The question is which biaxial strain in the (100) plane gives Si4Ge2SnC3 (Imm2) a density of 4.23 g/cm³, to within 0.01 g/cm³. I answered it with GFN1-xTB calculations in tblite. Runs are only available at -1, -0.5, 0, +0.5 and +1 %.

The first run, at 0 %, gives 4.19 g/cm³.

Since stretching a crystal usually lowers its density and the value so far is too low, -0.5 % is the next setting to try. It gives 4.22 g/cm³.

Close enough to 4.23 g/cm³, so that ends the search after two runs.